### Volume per atom across crystals of space group F-43m: looking for a match

Goal: among 16 crystals of space group F-43m, one with a volume per atom of 30.63 Å³, within 0.80 Å³. I run PBE+U in VASP 6.6.1 on the candidates one after the other.

The table below gives the mean atomic mass of each candidate, which I already had.

| candidate | mean atomic mass (u) |
|---|---|
| Gd4GaNi | 126.24 |
| Na4FeF7 | 23.40 |
| Gd4InIr | 156.01 |
| Gd4MgPt | 141.40 |
| La5Gd3Ir2Pb2 | 163.76 |
| CsLiMoO4 | 42.83 |
| Gd3Tb5Ni2Ag2 | 133.29 |
| CsLiCrO4 | 36.55 |
| Cr6BiSbO12 | 41.74 |
| MgFeNi4O8 | 31.64 |
| CsLiWO4 | 55.38 |
| Eu4TlIr | 167.41 |
| ZnCo5O8 | 34.86 |
| Eu5Ni6Sn14Pb4 | 124.23 |
| Cr4CdCoO8 | 36.24 |
| Al4CdCuO8 | 29.42 |

For crystals of space group F-43m, earlier results suggest that when the mean atomic mass is higher, the volume per atom is mostly larger as well. That guides my next pick.

First run: Gd3Tb5Ni2Ag2, with a volume per atom of 25.34 Å³. Too low. I moved to La5Gd3Ir2Pb2, whose mean atomic mass is higher (163.76 u), and got 30.41 Å³. This is within tolerance, so the search ends here after two runs.